Suppose we want the mean nearest-neighbour distance of AlIn2BN4 (I-4) to be 1.783 Å, give or take 0.001 Å. What biaxial strain in the (001) plane is needed? Calculations with PBEsol, using the unnamed plane-wave code, will tell us. Each calculation has to use one of the settings listed here: -2, -1, 0, +1 and +2 %.

A first run at −1 % returns 1.778 Å.

At the moment the value is too low. It helps to recall that stretching a crystal usually moves its atoms apart. Following this, we choose 0 %, and the result is 1.782 Å. That falls within the tolerance, and the search is complete.